# Biaxial strain in the (001) plane required for a given band gap of MgAg2SiS4 (I-4)

At which biaxial strain in the (001) plane does the band gap of MgAg2SiS4 (I-4) come to 2.589 eV, within 0.010 eV? Calculations with LAK, performed in VASP, are used to answer this. The geometries were taken from an earlier relaxation with PBEsol. Calculations are available only at the following settings: 0, +1.5, +3 and +4.5 %.

A first calculation at 0 % yields 2.673 eV. With the first run at the limit of the range giving too high a value, the remaining settings all lie on one side of it. Of these, +1.5 % is taken next. The result is 2.614 eV. The last step went in the right direction but not far enough. The next run, at +4.5 %, gives 2.486 eV. The target lies between the results at +1.5 % and +4.5 %, so the next run is made at +3 %, between the two. It gives 2.555 eV. Although the results for +1.5 % and +3 % enclose the target of 2.589 eV, neither lies within the tolerance, and no setting between them is available. The closest result is 2.614 eV, obtained with +1.5 %. A linear estimate puts the required setting at about +2.1 %.